## Searching crystals of space group Pm for a given band gap

Among 10 crystals of space group Pm, which one has a band gap of 3.43 eV to within 0.08 eV? I find out by calculating candidates one by one with WC, in SIESTA 5.4.2. Before these calculations I relaxed the crystal structures with a different method, PBE.

The table below gives the known mean atomic mass of all candidates.

| candidate | mean atomic mass (u) |
|---|---|
| CoNiSiGe | 54.6 |
| CoPdSiGe | 66.5 |
| Ta4Nb4As3P5 | 92.2 |
| MgZn7O8 | 38.1 |
| ZnPt3SO5 | 76.3 |
| Si2PbN4 | 45.6 |
| TaNbV2O10 | 38.3 |
| Si2GeN4 | 26.4 |
| CoPtSiGe | 88.7 |
| ZrSi2N4 | 29.1 |

For crystals of space group Pm, earlier results show that a smaller band gap mostly comes with a higher mean atomic mass. This guides my choice among the candidates. The first candidate is CoPdSiGe, and its band gap comes out as 0.00 eV. Too low. I therefore pick Si2GeN4, whose mean atomic mass is lower at 26.4 u, and obtain 3.48 eV. This is the crystal I was looking for.